Task: determine the thickness of a film with (010) faces for which the mean nearest-neighbour distance of ZnCdO2 (Cm) equals 1.993 Å to within 0.004 Å, using PBE calculations in Quantum ESPRESSO. The runs are restricted to 3.4, 5.1, 6.8 and 8.6 Å, and no other settings are available.

At 5.1 Å the result is 1.979 Å.

This is too low, and one run does not show which way to go, so a second run is made at 8.6 Å. It gives 2.006 Å.

With the target between the values at 5.1 Å and 8.6 Å, we take 6.8 Å and find 1.991 Å.

The result agrees with the target of 1.993 Å within the tolerance, so no further runs are needed.

The runs described above are collected in the following table, in the order they were performed.

| thickness (Å) | mean nearest-neighbour distance (Å) |
|---|---|
| 5.1 | 1.979 |
| 8.6 | 2.006 |
| 6.8 | 1.991 |